The target is a strain normal to the plane of -0.91 % for IrMo3 (Pm-3n). A deviation of up to 0.20 % is acceptable. We change the biaxial strain in the (110) plane and calculate with PET-OMat-S in UPET 0.3.1. Only the following settings can be chosen for a run: -1.5, -0.75, +0.75 and +1.5 %.

We begin at -1.5 %. The first run gives 1.79 %. The current value is too high. Here the physics helps, since a crystal that is stretched in a plane usually gets thinner across it. The next setting is therefore +0.75 %. It gives -0.84 %. This result is within the tolerance. No more runs are needed.